Using SCAN in VASP 6.6.1, I searched for the strain along [111] under uniaxial stress at which TiNiGe (half-Heusler) has a minimum direct gap of 1.484 eV, within 0.007 eV. Only the settings 0, +0.8, +1.6 and +2.4 % are open to calculation here.

At 0 %, the first run gives 1.580 eV. The first run was at an extreme setting and gave a value that was too high. Only settings on one side of it remain, so I continued with +0.8 %, which gives 1.531 eV.

Drawing a straight line through the last two points puts the target at about +1.57 %. At +1.6 %, the closest available setting, the result is 1.483 eV. That result lies close enough to the target of 1.484 eV, and the search stops after three runs.